The aim is to find the biaxial strain in the (001) plane at which AlRu (CsCl type) has a density of 7.58 g/cm³ to within 0.03 g/cm³. Each run is a PBE calculation in ABINIT. No settings other than -3, -1.5, 0, +1.5 and +3 % can be run.

At 0 %, the first calculation yields 7.83 g/cm³. Because stretching a crystal usually lowers its density, a value that is too high points to +3 % as the next setting. That run gives 7.58 g/cm³. The tolerance is met, and the search concludes.